We search 12 crystals of the CsCl type that contain cobalt for a volume per atom of 13.91 Å³, within 0.10 Å³, calculating one candidate at a time with PBEsol in Quantum ESPRESSO. We already know the mean atomic mass of every candidate, so we list it here:

```
candidate  mean atomic mass (u)
CoGe                      65.78
CoW                      121.39
GaCo                      64.33
CoCu                      61.24
MnCo                      56.94
CoPd                      82.68
CoRu                      80.00
TaCo                     119.94
AlCo                      42.96
CoMo                      77.44
CoAg                      83.40
FeCo                      57.39
```

For crystals of the CsCl type that contain cobalt, earlier results tell us something useful: when the mean atomic mass is higher, the volume per atom is mostly larger too. So we let the mean atomic mass steer the search.

First up is CoMo. It comes out at 12.99 Å³.

Since we're below the target, we try CoAg, with its higher mean atomic mass of 83.40 u. It gives 13.68 Å³.

That is too low, so we pick a crystal with a higher mean atomic mass: TaCo, at 119.94 u, which gives 13.91 Å³.

This crystal fits 13.91 Å³, and the search ends here after three runs.